**Choosing the biaxial strain in the (11-20) plane for a desired mean nearest-neighbour distance in CdHgAsI (R3m)**

At which biaxial strain in the (11-20) plane does the mean nearest-neighbour distance of CdHgAsI (R3m) come to 2.7095 Å, within 0.0007 Å? This is determined here with PBE calculations carried out in VASP 6.6.1. The calculations are possible at the settings 0, +0.75, +1.5 and +2.25 % and at no others.

The initial run is made at +1.5 % and gives 2.7131 Å. Because the result is too high and a single run cannot reveal the direction to take, a further calculation follows at 0 %. It gives 2.7235 Å. The last two runs define a straight line that crosses the target at about +2.02 %. Of the available settings, +2.25 % is closest, and it yields 2.7095 Å. This is close enough to the target to end the search, which took three runs in total.